For PdMoGe (P-62m), the biaxial strain in the (10-10) plane is sought that brings the strain normal to the plane to -1.46 %, within 0.40 %, using PET-OMat-S calculations in UPET 0.3.1. Only the settings -3, -1.5, +1.5 and +3 % can be computed.

Run one, at -3 %: 4.02 %.
So far the result is too high. Because a crystal that is stretched in a plane usually gets thinner across it, the search moves to +1.5 %. The result there is -1.62 %.
The result lies close enough to -1.46 %, within the tolerance, and the search is complete.
Between the runs, interpolation gives about +1.37 % for a value of exactly -1.46 %.